Our question is simple to state: what thickness of a film with (100) faces brings the minimum direct gap of LiAgF2 (Pmn2_1) to 1.94 eV, to within 0.02 eV? Calculations with PBE in VASP 6.6.1 will tell us. Runs are available at 4.7, 6.3, 7.8 and 9.4 Å and at no other settings.

Starting at 4.7 Å, the calculation returns 2.15 eV.

The value from the first run, made at the end of the range, is too high. The remaining settings all lie on one side, so 7.8 Å comes next. It yields 1.74 eV.

Since 4.7 Å and 7.8 Å bracket the target, the next run goes in between, at 6.3 Å. The result is 1.94 eV.

This is close enough: 6.3 Å gives 1.94 eV, so the target of 1.94 eV is met after three runs.